### Searching crystals that contain selenium for a chosen minimum direct gap

Among 10 crystals that contain selenium, we look for a minimum direct gap of 0.4 eV with a tolerance of 0.1 eV. The minimum direct gap of each candidate is calculated with HSE06@PBE in GPAW, one at a time. Before these calculations, the structures had been relaxed with LDA, which is a different method.

For every candidate, the mean atomic mass is already known. It is listed in the table below.

| candidate | structure | mean atomic mass (u) |
|---|---|---|
| Zn4PbSe5 | Imm2 | 86.36 |
| Cd3Te2Se | P3m1 | 111.90 |
| SiGeSe2S2 | C2 | 53.80 |
| Cd4Te3Se | P-43m | 113.93 |
| Al2GaInSe6 | R3 | 71.23 |
| K2CdSe2O6 | R-3m | 40.41 |
| Zn8Te2Se3S3 | P3m1 | 69.46 |
| Pb2SeS | R-3m | 131.36 |
| CdSe | wurtzite | 95.69 |
| K5SeCl3 | P-62m | 42.31 |

To decide which candidate to try, we use what is known about crystals that contain selenium. Earlier results show that those with a higher mean atomic mass mostly have a smaller minimum direct gap.

1. Starting with Cd4Te3Se, we obtain 1.4 eV.
2. This is too high, so the next candidate should have a higher mean atomic mass. We take Pb2SeS, whose mean atomic mass is 131.36 u. It gives 0.5 eV.

No further crystals need to be checked, because this result is within the tolerance. This crystal is the one that was looked for.